The goal is a Fermi velocity of 12.6 ×10⁵ m/s, within 0.4 ×10⁵ m/s. We test 10 crystals of three elements one by one, using vdW-DF-cx in Quantum ESPRESSO.

For each candidate, the mean nearest-neighbour distance is known from earlier calculations. The values are as follows.

```
candidate  structure  mean nearest-neighbour distance (Å)
LiCdAg2      Heusler                                 2.81
TaWN2           P3m1                                 1.97
ZrTiN2        P4/mmm                                 2.20
Li2InAg        F-43m                                 2.83
CdAg2Au      Heusler                                 2.83
AlWN2           P3m1                                 1.90
RuWN2           P3m1                                 2.01
MgCdAg2      Heusler                                 2.86
WMoN2           P3m1                                 1.98
InCd2Ag        F-43m                                 3.00
```

Earlier results for crystals of three elements show that a larger mean nearest-neighbour distance mostly goes with a higher Fermi velocity. This guides the choice.

1. For Li2InAg, the first candidate, the Fermi velocity is 10.3 ×10⁵ m/s.
2. Since the value is too low, we try InCd2Ag. Its mean nearest-neighbour distance of 3.00 Å is larger. The result is 12.8 ×10⁵ m/s.

This crystal is the one sought, and the search stops.